The density of Si2GeSn3N8 (Pm) is to be brought to 5.27 g/cm³, within 0.02 g/cm³, by choice of the biaxial strain in the (001) plane. Runs at several settings are calculated with PBEsol in VASP 6.6.1. Runs may be carried out at -1.5, 0, +1.5 and +3 %, and at no other settings.

A first run at 0 % gives 5.23 g/cm³. It is known that stretching a crystal usually lowers its density. With the current value too low, the search was therefore moved to -1.5 %, which gave 5.33 g/cm³. No available setting gives a result within the tolerance. The target of 5.27 g/cm³ lies between the results for the neighbouring settings -1.5 % and 0 %, but neither result is close enough. The closest is 0 %, with 5.23 g/cm³. A straight line between the two results reaches 5.27 g/cm³ at about -0.6 %.